The question is which of 12 crystals that contain oxygen reaches a volume per atom of 14.4 Å³, to within 0.5 Å³. Each candidate is calculated in turn using vdW-DF2 in VASP. For every candidate, the mean atomic mass is known beforehand, as shown below.

\begin{tabular}{lrr}
\hline
candidate & structure & mean atomic mass (u) \\
\hline
SnO2 & rutile & 50 \\
BPO4 & I-4 & 18 \\
CdO & rock salt & 64 \\
HfO2 & rutile & 70 \\
Ca3PbO & Pm-3m & 69 \\
NiO & rock salt & 37 \\
TiO & WC type & 32 \\
BaO & rock salt & 77 \\
TiO2 & P4\_2/mnm & 27 \\
Cu2O & Pn-3m & 48 \\
BaO2 & I4/mmm & 56 \\
Al2O3 & R-3c & 20 \\
\hline
\end{tabular}

The next candidate was chosen using a trend from earlier results for crystals that contain oxygen: a higher mean atomic mass mostly goes with a larger volume per atom.

The first candidate is BaO2, and its volume per atom comes out as 18.2 Å³. Too high, so a crystal with a lower mean atomic mass is tried: NiO, at 37 u, which gives 10.1 Å³. From a straight line through the last two results, the target should lie at a mean atomic mass of about 47 u. Cu2O, at 48 u, is the nearest of those left and gives 14.4 Å³. The result matches the target of 14.4 Å³ within the tolerance, so this crystal is the one sought.